Using SevenNet-0 in SevenNet, we look for the share of Co replaced by Rh that brings the lattice parameter a of AlCo (CsCl type) to 4.149 Å, within 0.010 Å. Keep in mind, though, that runs are possible at 0, 33.3, 66.7 and 100 % and nowhere in between.

Beginning at 100 %, the result is 4.249 Å. The first run lay at the limit of the available settings, and its value is too high. Of the settings left, 33.3 % is taken next. The result is 4.115 Å. The target is somewhere between 33.3 % and 100 %. We pick 66.7 %, which lies between them, and that gives 4.181 Å. Here the search ends without a setting that works. The target of 4.149 Å lies between the results for 33.3 % and 66.7 %, which are neighbours among the available settings, but neither result is within the tolerance. The closer of the two is 66.7 %, with 4.181 Å, and a straight line between the two results would reach the target at about 51 %.